We sought the biaxial strain in the (100) plane at which the volume per atom of Ca3Zr3Sn2C2 (P-4m2) reaches 20.24 Å³ to within 0.03 Å³, using PBEsol calculations in VASP. Runs are available at -1, -0.5, 0, +0.5 and +1 % and at no other settings.

The first run was performed at 0 % and gave 20.55 Å³. It is known that stretching a crystal usually gives it more volume. With the current value too high, the search moved to -0.5 %, where the result was 20.39 Å³. A linear estimate based on the last two runs places the target near -0.97 %. We therefore calculated at -1 %, the closest available setting, and obtained 20.22 Å³. With this value inside the tolerance, the search was concluded.

For reference, the runs described above are summarised below in chronological order.

```
strain (%),volume per atom (Å³)
0,20.55
-0.5,20.39
-1,20.22
```